The aim is to find the biaxial strain in the (0001) plane at which the strain normal to the plane of MoN (P6_3/mmc) reaches −0.510 %, within 0.100 %. Calculations with PBE+rVV10L in VASP are used to answer this. Because the runs were restricted to -2, -1, +1 and +2 %, intermediate settings are not considered here.

A first calculation is made at +2 % and gives −1.040 %. As the result is too low and a crystal that is stretched in a plane usually gets thinner across it, the search moves to −1 %. That run gives 0.524 %. The last two runs, joined by a straight line, point to roughly +1.0 %. Since +1 % is the nearest setting available, it is calculated next and gives −0.505 %. The result is close enough to the target value of −0.510 %, so the search ends after three runs.